Strain along [11-20] under uniaxial stress as a route to a target mean nearest-neighbour distance in ZrVC2 (R-3m)

This search looks for the strain along [11-20] under uniaxial stress at which the mean nearest-neighbour distance of ZrVC2 (R-3m) equals 2.131 Å, to within 0.001 Å. All runs are done with PET-OMAD-S in UPET. The available settings are -3.6, -2.4, -1.2 and 0 %, and no others can be run.

The search starts at 0 %. The result is 2.159 Å. So far the result is too high. It is known that stretching a crystal usually moves its atoms apart. This points to −1.2 % as the next setting, which gives 2.150 Å. By a linear estimate from the last two runs, the target lies at about −3.7 %. The next run uses the nearest setting, −3.6 %, and gives 2.131 Å. This result is close enough to the target, so no further run is needed.

The following table gives each run in sequence, from first to last.

```
strain (%)  mean nearest-neighbour distance (Å)
0                                         2.159
−1.2                                      2.150
−3.6                                      2.131
```